Setting the mean nearest-neighbour distance of Si3Ge5 (Cm) by means of biaxial strain in the (001) plane

This section looks for the biaxial strain in the (001) plane that gives Si3Ge5 (Cm) a mean nearest-neighbour distance of 2.4117 Å, within 0.0010 Å. All runs use PBEsol in GPAW. Calculations are available only at 0, +1, +2 and +3 %.

The search starts at 0 %. The result is 2.3963 Å. A result that is too low calls for a change of setting. The change is chosen because stretching a crystal usually moves its atoms apart. +1 % is taken next. It yields 2.4047 Å. A linear estimate gives about +1.8 %. The run is made at +2 %, as close as the settings allow. The result is 2.4120 Å. The target of 2.4117 Å is reached within the tolerance. The search ends after three runs.